Calculations with PBE, performed in the unnamed code, were used to establish at which isotropic strain the band gap of ZnS (wurtzite) came to 1.37 eV within a tolerance of 0.05 eV. Only the settings -2.71, -2.62, -1.69, -1.24, -0.85, 0 and +5.88 % were accessible to the calculations.

The search began at 0 %, where the result was 2.07 eV. The value was above the target. To establish the direction of change, a second run was made at -1.69 %, and it gave 2.30 eV. A linear estimate from the last two runs placed the target near +5.143 %. The run was made at the closest available setting, +5.88 %, and gave 1.36 eV. The value was within the tolerance, so the search concluded after three runs.

The table below lists each of these runs in the order in which it was performed.

```
strain (%)  band gap (eV)
0                    2.07
-1.69                2.30
5.88                 1.36
```